# Tuning RhRu (R-3m) to a wanted volume per atom by varying the biaxial strain in the (11-20) plane

To find the biaxial strain in the (11-20) plane that brings the volume per atom of RhRu (R-3m) to 13.44 Å³ (within 0.02 Å³), I ran a series of revTPSS calculations with VASP. You can't pick an arbitrary value here. Runs are possible only at -2.25, -1.5, -0.75 and 0 %.

Starting at 0 %, the run gives 13.58 Å³. The value so far is too high. Since stretching a crystal usually gives it more volume, the next setting to try is -1.5 %, and that gives 13.29 Å³. Fitting a straight line to the last two runs suggests -0.72 %. The closest setting on offer is -0.75 %, and the result is 13.43 Å³. The result is within the tolerance around the target, which ends the search after three runs.

All of the runs discussed so far, in the sequence they were performed:

| strain (%) | volume per atom (Å³) |
|---|---|
| 0 | 13.58 |
| -1.5 | 13.29 |
| -0.75 | 13.43 |